My aim is a crystal among 16 crystals of four elements with a volume per atom of 15.809 Å³, give or take 0.600 Å³. I run r2SCAN calculations in the unnamed plane-wave code for one candidate after another.

The following table lists the known mean atomic mass for each candidate.

```
candidate,structure,mean atomic mass (u)
SrReTeO6,P312,55.3
Gd4BiSbC4,P4/mmm,100.8
Si2GeSnC2,P3m1,45.3
CaLi2Mn3O8,R-3m,24.8
Sc2Al2SnC2,R3m,40.9
Al2NiCu3O6,C2/m,33.3
ScAlInN3,Cc,38.1
Zr2WMoO10,Cm,44.4
HfGe2SnO8,I-4,47.5
Si2Ge2SnC,P3m1,55.4
Mg5Hg2Te6Se,Imm2,97.7
Ge2SnPbSe4,P4/mmm,98.4
PtGeTeSe,P4/mmm,118.6
Sr4SnPbO8,C2/m,57.5
HfTi2Mo3N6,P3m1,53.8
Ti2Pb2P3Cl3,P-6m2,70.9
```

To choose the next candidate, I relied on earlier results for crystals of four elements: in these, a higher mean atomic mass mostly comes with a larger volume per atom.

The first candidate is ScAlInN3, with a volume per atom of 13.210 Å³. The value is too low. So the next pick is HfGe2SnO8, whose mean atomic mass is higher, at 47.5 u. It gives 10.341 Å³. For HfGe2SnO8 the value moved the wrong way, contrary to what the rule of thumb suggests. So the mean atomic mass does not decide everything, and I carry on. Since the result is too low, I moved to Sr4SnPbO8, whose mean atomic mass is higher at 57.5 u. The result is 15.510 Å³. This crystal meets the target of 15.809 Å³, and I stopped the search here.